### Finding the biaxial strain in the (001) plane that gives Rb2Ca2SbAs (P4mm) the wanted volume per atom

The task is to find out at which biaxial strain in the (001) plane the volume per atom of Rb2Ca2SbAs (P4mm) equals 35.967 Å³, within 0.030 Å³, using calculations with LDA in CP2K. For this question, the runs are limited to 0, +0.5, +1 and +1.5 %. Other settings cannot be computed here.

At 0 %, the first calculation gives 35.361 Å³. The current result is too low. We can use what we know, namely that stretching a crystal usually gives it more volume, to pick +0.5 % as the next setting. It gives 35.563 Å³.

Following a straight line through the last two runs, the target should be at about +1.50 %. So we try +1.5 %, the nearest available setting, and get 35.961 Å³. This falls within the tolerance, so the search is finished.